The question is which of 8 crystals of space group P3m1 reaches a minimum direct gap of 0.52 eV, to within 0.04 eV. Each candidate is calculated in turn using WC in GPAW.

For each candidate, the mean nearest-neighbour distance was already available from earlier calculations:

\begin{tabular}{lr}
\hline
candidate & mean nearest-neighbour distance (Å) \\
\hline
Zn3CdS4 & 2.34 \\
Al2InSb3 & 2.68 \\
AlIn2As3 & 2.54 \\
Cd6SeS5 & 2.53 \\
YScGaN3 & 2.24 \\
Zn3CdSe2S2 & 2.40 \\
BeCdSeS & 2.29 \\
SnC & 2.18 \\
\hline
\end{tabular}

Among crystals of space group P3m1, a larger mean nearest-neighbour distance has mostly come with a smaller minimum direct gap in earlier results. The search used this to decide which candidate to try.

We start with AlIn2As3, which gives a minimum direct gap of 0.15 eV. The result is below the target, so we choose a crystal with a smaller mean nearest-neighbour distance, namely Zn3CdSe2S2 (2.40 Å). It gives 0.70 eV. The value lies above the target. The next candidate, Cd6SeS5, has a larger mean nearest-neighbour distance of 2.53 Å and gives 0.65 eV. The closest result in this search was 0.65 eV for Cd6SeS5. Based on the rule used and on all results so far, the wanted crystal needs a mean nearest-neighbour distance between 2.53 Å and 2.54 Å, and none of the remaining candidates has one. The search therefore ends without finding it.